Locating a crystal with a specified elastic constant C11 among crystals of space group R3

The question was which of 12 crystals of space group R3 had an elastic constant C11 of 198.51 GPa, within 9.00 GPa. The elastic constant C11 was calculated for one candidate at a time with MACE-MPA-0 in MACE 0.3.16.

Before the search, the volume per atom of every candidate was available from earlier work, and these values were tabulated as follows.

| candidate | volume per atom (Å³) |
|---|---|
| Li4TaV2BiO12 | 10.59 |
| InCuGe2O6 | 11.22 |
| LaAlGa2O6 | 11.17 |
| SrAl2SnO6 | 11.13 |
| ZnSnBi2O6 | 14.02 |
| La2LuInO6 | 15.54 |
| AlFe2BiO6 | 11.49 |
| ZrAg2WS6 | 20.66 |
| ZnCuGe2O6 | 9.96 |
| Li2ZrWO6 | 11.29 |
| YAlGaInO6 | 11.12 |
| Ag2WSnS6 | 21.28 |

Among crystals of space group R3, earlier results had shown that a larger volume per atom was mostly accompanied by a lower elastic constant C11. I used this to choose the next candidate.

The search began with SrAl2SnO6, which gave 314.59 GPa. The value exceeded the target, and La2LuInO6, whose volume per atom of 15.54 Å³ was larger, was calculated next. It gave 197.61 GPa. The search therefore ended with this crystal, which came within the tolerance of the target.